Adjustment of the Fermi velocity of Rh (fcc) by pressure

This entry records the search for the pressure at which the Fermi velocity of Rh (fcc) reaches 6.49 ×10⁵ m/s, within 0.01 ×10⁵ m/s. Each run is an LDA calculation performed in ABINIT. Calculations are available only at the following settings: 0, 3, 6 and 9 GPa.

Starting at 0 GPa, the value obtained is 6.41 ×10⁵ m/s.

At the extreme setting used first, the value was too low. This leaves only the settings on one side to be tried. The run at 3 GPa gives 6.49 ×10⁵ m/s. With this result inside the tolerance, the search is complete after two runs.